The task is to find which of 12 films that contain nitrogen has an ionisation energy of 4.0 eV, within 0.1 eV. The ionisation energy is calculated one candidate at a time with PBE in GPAW.

We already have the mean nearest-neighbour distance of each candidate from previous calculations. They are:

```
candidate	crystal structure	film	mean nearest-neighbour distance (Å)
YN(001)	rock salt	12.3 Å	2.371
TaNO(001)	P2_1/c	5.1 Å	1.928
AlN(11-20)	wurtzite	9.4 Å	1.857
Sc2AlN3(10-10)	P-3m1	10.8 Å	2.037
InN(10-10)	wurtzite	6.2 Å	2.087
SiGeN2O(010)	Cm	7.5 Å	1.708
NbNO(110)	I4_1md	7.0 Å	1.873
YAl3N4(11-20)	P3m1	8.2 Å	1.909
ZnSiN2(11-20)	P3m1	4.6 Å	1.767
ZnGeN2(11-20)	P3m1	4.8 Å	1.860
MgGeN2(11-20)	P3m1	9.7 Å	1.878
Sc2InN3(110)	I4/mmm	4.6 Å	2.173
```

For films that contain nitrogen, earlier results suggest a trend: the mean nearest-neighbour distance and the ionisation energy tend to move in opposite directions, so those with a larger mean nearest-neighbour distance mostly have a lower ionisation energy. This guides which one to pick.

The first candidate is ZnGeN2(11-20), and its ionisation energy comes out at 5.6 eV.

Too high, so the next choice is a crystal whose mean nearest-neighbour distance is larger. That is Sc2InN3(110), at 2.173 Å, and it comes out at 4.0 eV.

This crystal is the answer, since its result is within the tolerance of the target.